Which biaxial strain in the (110) plane gives Ba2TiSnO6 (Fm-3m) a minimum direct gap of 2.48 eV, to a tolerance of 0.02 eV? Runs with PBE in CP2K 2026.2 settle the question. The available runs are limited to the settings 0, +0.75, +1.5 and +2.25 %.

A first run at 0 % gives 2.69 eV.

At the extreme setting used first, the value was too high. This leaves only the settings on one side to be tried. The run at +1.5 % gives 2.48 eV.

That result lies within the tolerance, and the search is complete.